My goal was a density of 5.38 g/cm³ for Li4ZnCd3As4 (P-43m), within 0.02 g/cm³, by adjusting the pressure. I did the calculations in GPAW 26.7.0 at the WC level. Any run I do has to be at one of 0, 2, 4 and 6 GPa, as no other settings are possible.

At 0 GPa, the first result was 5.20 g/cm³. The value so far was too low. Since pressure raises the density, I knew which side to go to, and the next run at 4 GPa gave 5.54 g/cm³. A linear estimate from the two latest runs gives about 2.1 GPa. The nearest available setting is 2 GPa, and there the result was 5.38 g/cm³. This is close enough to 5.38 g/cm³, and the search ended with that run.